Among 17 crystals of space group R-3, the one with a maximum zone-centre phonon frequency without LO shift of 175.7 cm⁻¹, within 40.0 cm⁻¹, was sought by calculating one candidate after another with MACE-MPA-0 in MACE.

The table below lists the volume per atom of each candidate, as known from earlier calculations.

```
candidate	volume per atom (Å³)
MgGeS3	19.36
Li2TaSbO6	10.90
CaLa2SiO6	12.58
FeNiC2O6	9.69
Ba2SrRuS6	26.42
La2VCrO6	12.35
Co2Te3	20.95
Sr2ScRuO6	13.08
ScAlGa2O6	10.53
ZnGeSe3	25.13
La2InFeO6	13.37
GaCuC2O6	10.08
Li2MgSi2O6	10.69
MgGeO3	10.08
SnPb3O6	15.07
La2CoNiTe6	26.46
MgGeSe3	23.31
```

For crystals of space group R-3, previous results indicate that the maximum zone-centre phonon frequency without LO shift is mostly lower when the volume per atom is larger, and the search made use of this.

The search begins with ScAlGa2O6, which gives a maximum zone-centre phonon frequency without LO shift of 653.7 cm⁻¹. Being too high, the result leads to MgGeS3, a candidate with a larger volume per atom of 19.36 Å³. Its calculation gives 326.0 cm⁻¹. The two most recent results, joined by a straight line, point to a volume per atom near 23.41 Å³, and MgGeSe3, with 23.31 Å³ the closest of those left, gives 230.0 cm⁻¹. A straight line through the last two results puts the target at a volume per atom of about 25.54 Å³. Of the candidates left, ZnGeSe3 comes nearest, at 25.13 Å³, and it gives 219.7 cm⁻¹. To bring the value down, the search moves to a larger volume per atom and takes Ba2SrRuS6 (26.42 Å³), which gives 352.5 cm⁻¹. The value for Ba2SrRuS6 runs counter to the rule of thumb and moves away from the target, so the volume per atom alone does not settle the matter, and the search continues. Since the result lies above the target, the next candidate has a larger volume per atom. It is La2CoNiTe6, at 26.46 Å³, and it gives 161.9 cm⁻¹. That matches 175.7 cm⁻¹ within the tolerance, so this crystal is the one being looked for.